Which of the films with (100) faces has the wanted ionisation energy

I search 12 films with (100) faces for an ionisation energy of 6.71 eV, allowing 0.10 eV. One candidate at a time, I compute the ionisation energy with PBE in GPAW.

Earlier calculations give the band gap of each candidate, as listed below.

| candidate | crystal structure | film | band gap (eV) |
|---|---|---|---|
| ZnAg2SiSe4(100) | I-4 | 6.0 Å | 1.60 |
| BiSbSe3(100) | Pnma | 11.6 Å | 0.96 |
| In2SbAs(100) | Pmn2_1 | 6.8 Å | 0.45 |
| KLaTi2O6(100) | I-42m | 11.1 Å | 2.41 |
| LiBeAs(100) | P4/nmm | 9.4 Å | 1.07 |
| Sn3S2O4(100) | – | 7 Å, S at the surface | 0.32 |
| GaPO4(100) | I-4 | 7.5 Å | 3.04 |
| MgNb2O6(100) | P-42_1m | 7.1 Å | 2.90 |
| In3SbAsP(100) | Imm2 | 8.9 Å | 0.57 |
| Y2ScInN4(100) | I-4m2 | 7.2 Å | 1.07 |
| TiO2(100) | rutile | 11.6 Å | 2.06 |
| Na4MgTe2Cl2(100) | I4/mmm | 5.9 Å | 2.04 |

I choose using a trend from earlier results for films with (100) faces: where the band gap is larger, the ionisation energy is mostly higher as well.

1. First I calculate Na4MgTe2Cl2(100): 4.74 eV.
2. The result is below the target. Next I try GaPO4(100), whose band gap is larger (3.04 eV), and obtain 8.08 eV.
3. Linear estimate: a band gap of about 2.63 eV. Among the remaining crystals KLaTi2O6(100) is closest, with 2.41 eV, and I find 5.95 eV.
4. I draw a straight line through the last two results. It meets the target at a band gap near 2.63 eV, so I take MgNb2O6(100), with 2.90 eV, and get 7.78 eV.

After four runs, the results and the rule that guided the search place the wanted crystal at a band gap between 2.41 eV and 2.90 eV. None of the candidates I have not yet tried has a band gap in that range, so the search ends without a match. The closest result I obtained was that of KLaTi2O6(100), at 5.95 eV.